Among 12 crystals that contain nickel, a crystal is sought whose mean nearest-neighbour distance equals 2.4130 Å, within 0.0200 Å. Each candidate is calculated in turn with PBEsol in the unnamed code. Each candidate's mean atomic mass, known beforehand, is given in the following table.

| candidate | structure | mean atomic mass (u) |
|---|---|---|
| CoNi3Sn4 | R3 | 88.7 |
| AlGaNi4Re2 | C2/m | 88.0 |
| Al4CoNi | P4/mmm | 37.6 |
| Ni6SiGe2 | P-6 | 58.4 |
| Co2Ni5Pt | P4/mmm | 75.8 |
| Ti4Ni3PtSi4 | Pm | 56.2 |
| Nb2NiO6 | P-1 | 37.8 |
| Fe2Ni5Pt | P4/mmm | 75.0 |
| NiPt3 | Cu3Au type | 161.0 |
| ZnNi3O4 | Pm-3m | 38.2 |
| Al3Ni2Ag3 | P4mm | 65.2 |
| NiPdSn | I4/mmm | 94.6 |

For crystals that contain nickel, earlier results indicate that the mean nearest-neighbour distance is mostly larger where the mean atomic mass is higher. This trend guides the choice.

Calculation begins with Fe2Ni5Pt, which gives 2.4830 Å.

A lower mean atomic mass is needed after this high result, and Al3Ni2Ag3, at 65.2 u, is calculated next, giving 2.5709 Å.

The result for Al3Ni2Ag3 moved away from the target, against the rule of thumb, so the mean atomic mass is not all that determines the outcome. The search continues. Because the last result is too high, ZnNi3O4 is chosen next for its lower mean atomic mass, 38.2 u. It yields 2.0755 Å.

From a straight line through the two latest points, a mean atomic mass of about 56.6 u is expected to meet the target. Next comes Ti4Ni3PtSi4, whose mean atomic mass of 56.2 u is the closest available, with a result of 2.3944 Å.

With a result of 2.3944 Å, Ti4Ni3PtSi4 meets the target of 2.4130 Å, and the search ends after four runs.